Selection by band gap among films that contain magnesium

The band gap of 10 films that contain magnesium is computed candidate by candidate at the PW91 level in SIESTA until a value of 2.35 eV within 0.10 eV is obtained. The following table lists the candidates together with their mean nearest-neighbour distance, taken from earlier calculations.

```
candidate           crystal structure                     film  mean nearest-neighbour distance (Å)
MgSe(11-20)                  wurtzite                    8.4 Å                                 2.56
MgO(001)                    rock salt                   10.5 Å                                 2.13
Lu2YMg3(11-20)                      –   10 Å, Y at the surface                                 3.23
Lu2Mg3Sc(11-20)                     –  10 Å, Sc at the surface                                 3.18
MgZnTe2(100)                   Pmn2_1                    4.5 Å                                 2.67
LuMg(11-20)                         –  10 Å, Lu at the surface                                 3.22
Mg2ZnO3(001)                     Immm                   13.6 Å                                 2.09
Mg2TeSe(11-20)                      –   9 Å, Se at the surface                                 2.62
Mg2Zn2TeSe3(11-20)                  –   8 Å, Te at the surface                                 2.50
MgZnSe2(11-20)                      –   8 Å, Se at the surface                                 2.48
```

Candidates are selected on the basis that, for films that contain magnesium, earlier results mostly link a larger mean nearest-neighbour distance with a smaller band gap.

The first candidate, LuMg(11-20), yields a band gap of 0.00 eV. The result lies below the target, and the next candidate is therefore Mg2Zn2TeSe3(11-20), whose mean nearest-neighbour distance is smaller at 2.50 Å. A value of 2.20 eV is obtained. Taking a straight line through the preceding two results, a mean nearest-neighbour distance near 2.45 Å is predicted. Among the remaining crystals, MgZnSe2(11-20) (2.48 Å) is nearest and yields 2.32 eV. The target of 2.35 eV is thus met by this crystal, and no further candidates were examined.